**The biaxial strain in the (0001) plane that gives In2TeSe (R3m) a chosen maximum zone-centre phonon frequency without LO shift**

At which biaxial strain in the (0001) plane does In2TeSe (R3m) have a maximum zone-centre phonon frequency without LO shift of 213.5 cm⁻¹, to within 0.8 cm⁻¹? We address this with PBE+D3(BJ) calculations in VASP 6.6.1. Calculations could be carried out at -4.5, -3, -1.5 and 0 % and at no other settings.

The first run, at 0 %, gives 208.1 cm⁻¹. Since the first setting lies at one end of the range, a result that is too low leaves only one side open. The search moves to -3 %. This run gives 218.7 cm⁻¹. A straight line through the last two runs reaches the target at about -1.5 %. The nearest available setting is -1.5 %. It gives 213.5 cm⁻¹. The tolerance is met, and the search stops after three runs.